### The pressure required for a given Poisson's ratio of VB2 (P6/mmm)

The Poisson's ratio of VB2 (P6/mmm) depends on the pressure. The setting at which it reaches 0.181, within 0.001, is located here by calculations with PBEsol in VASP. Calculations can be performed only at the following settings: 0, 5, 10 and 15 GPa.

A first calculation at 10 GPa yields 0.177.

The result lies below the target. To establish which way to move, a second run is made at 15 GPa, yielding 0.181.

The deviation from the target is within the tolerance, and the search ends here.